Using the unnamed code with PBEsol, 11 films that contain lithium are screened one at a time for a net spin moment per atom of 1.5 μB, within 0.1 μB.

Earlier calculations give the mean nearest-neighbour distance for every candidate, as listed below.

<table>
<tr><th>candidate</th><th>crystal structure</th><th>film</th><th>mean nearest-neighbour distance (Å)</th></tr>
<tr><td>Li4VMnO4F2(100)</td><td>–</td><td>9 Å, Mn at the surface</td><td>1.9120</td></tr>
<tr><td>Li4VFeO4F2(100)</td><td>–</td><td>9 Å, Fe at the surface</td><td>1.9126</td></tr>
<tr><td>LiMnPd2(110)</td><td>Heusler</td><td>6.4 Å</td><td>2.5551</td></tr>
<tr><td>LiCu2F5(001)</td><td>Cmcm</td><td>14.6 Å</td><td>1.8995</td></tr>
<tr><td>LiFeO2(11-20)</td><td>R-3m</td><td>8.4 Å</td><td>1.9089</td></tr>
<tr><td>Li2VAlO4(100)</td><td>Pmmn</td><td>8.1 Å</td><td>1.8531</td></tr>
<tr><td>Li10V3Cr2Al5O20(100)</td><td>–</td><td>10 Å, Cr at the surface</td><td>1.8529</td></tr>
<tr><td>LiZn2Ru(100)</td><td>–</td><td>7 Å, Li at the surface</td><td>2.5244</td></tr>
<tr><td>Li4VNiO4F2(100)</td><td>–</td><td>9 Å, Ni at the surface</td><td>1.8161</td></tr>
<tr><td>Li3Gd2Ag5(110)</td><td>–</td><td>11 Å, Gd at the surface</td><td>2.8162</td></tr>
<tr><td>Li10V3Al5Co2O20(100)</td><td>–</td><td>10 Å, Co at the surface</td><td>1.8548</td></tr>
</table>

Earlier results for films that contain lithium show that those with a larger mean nearest-neighbour distance mostly have a larger net spin moment per atom. This guides the choice of candidates. Run 1: Li4VFeO4F2(100), with 0.3 μB. Since the result falls short, Li3Gd2Ag5(110) is chosen for its larger mean nearest-neighbour distance of 2.8162 Å. Result: 1.5 μB. That matches the target of 1.5 μB, and the search ends after two runs.